## Searching crystals of the CsCl type that contain silver for a given density

The aim is to find, among 9 crystals of the CsCl type that contain silver, one with a density of 13.9 g/cm³, within 0.3 g/cm³. Candidates are calculated one by one with WC in SIESTA. Each candidate's mean atomic mass, known beforehand, is given below.

```
candidate  mean atomic mass (u)
YAg                        98.4
LiAg                       57.4
ScAg                       76.4
LaAg                      123.4
TaAg                      144.4
TiAg                       77.9
MgAg                       66.1
AgAu                      152.4
LuAg                      141.4
```

Among crystals of the CsCl type that contain silver, a higher mean atomic mass has mostly gone with a higher density in earlier results. The choice follows this trend.

The first candidate is LuAg, with a density of 11.0 g/cm³. The last result is too low. A higher mean atomic mass points to AgAu (152.4 u), which gives 14.7 g/cm³. A straight line through the last two results puts the target at a mean atomic mass of about 150.0 u. TaAg comes nearest among those left, at 144.4 u, and gives 13.9 g/cm³. The result lies within the tolerance, so this is the crystal being sought.